### Locating the biaxial strain in the (001) plane at which Sc5AlN6 (C2/m) attains a prescribed density

This section follows a search for the biaxial strain in the (001) plane that gives Sc5AlN6 (C2/m) a density of 4.16 g/cm³, within 0.01 g/cm³, the density being calculated with PBE in GPAW 26.7.0. The calculations, however, can be carried out only at the settings -2, -1, 0, +1 and +2 %, and the answer must therefore be sought among these values.

The search opens with a run at 0 %, which gives 4.22 g/cm³.

It is known that stretching a crystal usually lowers its density. With the current value too high, this fixes the side on which the search must continue, and the run with +2 % returned 4.10 g/cm³.

A linear estimate from the last two results places the target at about +1.0 %, so the next run is made at +1 %, the closest setting available, and gives 4.16 g/cm³.

At +1 % the value of 4.16 g/cm³ is close enough to 4.16 g/cm³, and the search is complete after three runs.